We search 9 elemental crystals for one with a minimum optical phonon frequency of 54 cm⁻¹ within 4 cm⁻¹, calculating minimum optical phonon frequency with SevenNet-0 in SevenNet for one candidate at a time.

Previously calculated volumes per atom for all candidates are as follows.

| candidate | structure | volume per atom (Å³) |
|---|---|---|
| Hf | hcp | 22.488 |
| Cu | hcp | 11.801 |
| Sn | P6_3/mmc | 36.654 |
| Sc | hcp | 24.638 |
| Ge | I4/mmm | 25.164 |
| Sn | hcp | 27.969 |
| Ta | hcp | 18.794 |
| Fe | hcp | 10.254 |
| Co | hcp | 10.780 |

Candidates are ordered using a trend found earlier for elemental crystals, in which a larger volume per atom mostly goes with a lower minimum optical phonon frequency. Initial candidate: Sn (hcp), with 28 cm⁻¹. The last value lies below the target. Moving to a smaller volume per atom, Hf (22.488 Å³) is calculated, and 35 cm⁻¹ is obtained. The value falls short of the target. Ta, whose volume per atom is smaller at 18.794 Å³, is calculated next. It gives 44 cm⁻¹. From a linear fit to the last two results, the target corresponds to a volume per atom near 14.690 Å³. Cu, at 11.801 Å³, is calculated next: 102 cm⁻¹. The search ends without a match. Based on the results so far and the rule guiding the search, the sought crystal should have a volume per atom between 11.801 Å³ and 18.794 Å³, but none of the untried candidates falls in this range. The closest result is that of Ta, with 44 cm⁻¹.